Finding the isotropic strain that gives CsPbBr3 (cubic perovskite) a chosen energy above the undeformed crystal

We want the isotropic strain at which CsPbBr3 (cubic perovskite) has an energy above the undeformed crystal of 22 meV/atom. A deviation of up to 1 meV/atom is acceptable. The calculations use LDA in the unnamed plane-wave code. Runs are available only at +0.6, +1.2, +1.8, +2.4 and +3 %.

First run: at +0.6 %, the result is 1 meV/atom. At this point the value is too low. A known fact helps here: the energy rises as the crystal is deformed further. It points the search toward +1.8 %. The value for +1.8 % is 8 meV/atom. The last step went the right way but not far enough. So the next run is at +2.4 %, further on. It gives 14 meV/atom. The last step helped but fell short. Going on to +3 % gives 22 meV/atom. With 22 meV/atom at +3 %, the target of 22 meV/atom is met. The search ends after four runs.